Aim: to find the biaxial strain in the (001) plane at which the Fermi velocity of Rh (fcc) reaches 6.334 ×10⁵ m/s, within 0.002 ×10⁵ m/s. Method: revPBE calculations in Elk 10.4.9. Geometries were taken from a prior relaxation with PBEsol. The available settings are limited to -3, -2, -1 and 0 %, and each run uses one of these.

The first run is made at -1 % and gives 6.285 ×10⁵ m/s.
Below target, direction unknown. Second run at -2 %: 6.329 ×10⁵ m/s.
The step went in the right direction but not far enough, so the next run is at -3 %, further on. It gives 6.340 ×10⁵ m/s.
The target of 6.334 ×10⁵ m/s falls between the results for -3 % and -2 %, which are neighbouring settings, and no available setting lies between them. Both results miss the tolerance. The better of the two is -2 %, with 6.329 ×10⁵ m/s, and a straight-line estimate puts the target at about -2.5 %.